You wanted to know what strain along [100] under uniaxial stress brings the mean nearest-neighbour distance of Al2Ga3As5 (I-4m2) to 2.4560 Å, give or take 0.0006 Å. I ran PBEsol calculations in SIESTA to find out. The set-up only allows runs at -1.5, 0, +1.5 and +3 %, so I can't check any intermediate values.

A first calculation at 0 % came out at 2.4662 Å. Because stretching a crystal usually moves its atoms apart, a value that is too high tells you which side of the range to search. I therefore went to −1.5 % and got 2.4562 Å. That falls within the tolerance, so no further runs were needed.